The aim here is to find the thickness of a film with (110) faces that gives Au (bcc) a work function of 5.11 eV, within 0.01 eV. All runs use PBE, in Quantum ESPRESSO. The structures used here come from an earlier relaxation with PBEsol. Values can be obtained at 4.6, 6.9, 9.2 and 11.5 Å, but not in between.

Starting at 4.6 Å, the value is 5.34 eV.

Too high a result at the end of the range leaves only one direction open. The first run gave such a result. The next run therefore uses 9.2 Å. It yields 5.12 eV. This meets the target of 5.11 eV within the tolerance. The search is complete.